The aim is to find, among 12 crystals of space group Cm, one with a minimum direct gap of 2.2 eV, within 0.1 eV. Candidates are calculated one by one with PBE+D3(BJ) in Quantum ESPRESSO 7.5.

Earlier calculations give the mean nearest-neighbour distance of each candidate:

<table>
<tr><th>candidate</th><th>mean nearest-neighbour distance (Å)</th></tr>
<tr><td>Bi2Sb2Te3Se3</td><td>2.922</td></tr>
<tr><td>ZnSnS2</td><td>2.408</td></tr>
<tr><td>Ga4N3Cl3</td><td>1.971</td></tr>
<tr><td>AlB2PN2</td><td>1.590</td></tr>
<tr><td>ZnCdBr2Cl2</td><td>2.565</td></tr>
<tr><td>Bi3SbTe6</td><td>3.068</td></tr>
<tr><td>Br2Cl3F3</td><td>2.094</td></tr>
<tr><td>Al2GaBN4</td><td>1.748</td></tr>
<tr><td>AlAgBr2Cl2</td><td>2.458</td></tr>
<tr><td>AlAuBr2Cl2</td><td>2.361</td></tr>
<tr><td>AlCuBr2Cl2</td><td>2.402</td></tr>
<tr><td>In6TeSe4S</td><td>2.683</td></tr>
</table>

Among crystals of space group Cm, earlier results link a larger mean nearest-neighbour distance to a smaller minimum direct gap in most cases. The search uses this.

For AlCuBr2Cl2, the first candidate, the minimum direct gap comes out as 1.6 eV. Since the result lies below the target, Ga4N3Cl3 comes next, with a smaller mean nearest-neighbour distance of 1.971 Å. Its value is 2.1 eV. That matches the target of 2.2 eV, so this is the crystal sought. The search ends after two runs.